Among 9 crystals that contain titanium, one with a maximum zone-centre phonon frequency without LO shift of 234.47 cm⁻¹ is sought. The tolerance is 20.00 cm⁻¹. Candidates are calculated one after the other with PBEsol in VASP 6.6.1.

For all candidates, the mean atomic mass is known in advance. The values follow.

```
candidate  structure  mean atomic mass (u)
TiNi2Au      Heusler                  90.6
Mg4TiN4        P-43m                  22.3
TiVMnFe         P4mm                  52.4
ZrTiN2         P-6m2                  41.8
TiCrN2          Pmm2                  32.0
Ba2ZrTiO6       Pmm2                  51.0
TiMo3           P2/m                  83.9
TiIn          P4/mmm                  81.3
SrTiO3           R3c                  36.7
```

Earlier results cover crystals that contain titanium. In them, a lower maximum zone-centre phonon frequency without LO shift usually accompanies a higher mean atomic mass. That trend guides which candidate comes next. A first calculation for SrTiO3 gives 820.66 cm⁻¹. The result is above the target. So a crystal with a higher mean atomic mass comes next: TiMo3, at 83.9 u. It yields 278.40 cm⁻¹. Linear estimate: the target lies at a mean atomic mass of about 87.7 u. Among those left, TiNi2Au is closest, with 90.6 u. It gives 230.17 cm⁻¹. This is the crystal sought. The search is complete.